Problem: at which share of Lu replaced by La does the Poisson's ratio of CsLuS2 (R-3m) reach 0.2521, within 0.0008? We answer this with calculations using PET-OMat-S in UPET. Runs are possible only at the settings 0, 33.3, 66.7 and 100 %.

A first calculation at 33.3 % yields 0.2586. That is too high. A single point does not show the trend. A run at 66.7 % gives 0.2599. That step was in the wrong direction. We turn around and run at 0 %. It yields 0.2516. The tolerance is met. The search took three runs.